Which of 11 zirconium vacancies in crystals that contain nitrogen has a defect formation energy of 3.23 eV, within 0.20 eV? Calculations in VASP 6.6.1 with PBE answer this, one candidate after another.

The table below gives the outward shift of the neighbours for each candidate. These values come from earlier calculations.

| candidate | crystal structure | defect | mean outward shift of neighbours (Å) |
|---|---|---|---|
| Zr4HfN5 | R-3m | Zr vacancy (site 1 of 2), cell of 29 atoms | 0.089 |
| ZrTiNbN3 | Imm2 | Zr vacancy, cell of 29 atoms | 0.027 |
| ZrTiN2 | P4/mmm | Zr vacancy, cell of 31 atoms | 0.011 |
| ZrMoN2 | P-6m2 | Zr vacancy, cell of 31 atoms | -0.041 |
| Zr2HfTiN4 | R3m | Zr vacancy (site 1 of 2), cell of 31 atoms | 0.071 |
| ZrN | NiAs type | Zr vacancy, cell of 35 atoms | 0.109 |
| ZrHfTiN3 | P3m1 | Zr vacancy, cell of 23 atoms | 0.057 |
| Zr5HfN6 | P-6m2 | Zr vacancy (site 1 of 3), cell of 35 atoms | 0.125 |
| ZrHf2C2N | P3m1 | Zr vacancy, +2.4% biaxial strain in the (0001) plane, cell of 23 atoms | 0.109 |
| ZrNbN2 | P-3m1 | Zr vacancy, cell of 31 atoms | 0.062 |
| Li2ZrN2 | P-3m1 | Zr vacancy, cell of 44 atoms | 0.167 |

Within zirconium vacancies in crystals that contain nitrogen, crystals with a larger outward shift of the neighbours mostly show a higher defect formation energy. This comes from earlier results. It guides which candidate we try. The Zr vacancy in Zr2HfTiN4 is the first candidate. It gives a defect formation energy of 2.34 eV. The value is too low. We therefore choose a crystal with a larger outward shift of the neighbours. That crystal is the Zr vacancy in Zr4HfN5, with 0.089 Å. It gives 3.04 eV. This is within the tolerance of the target. This crystal is the one we were looking for.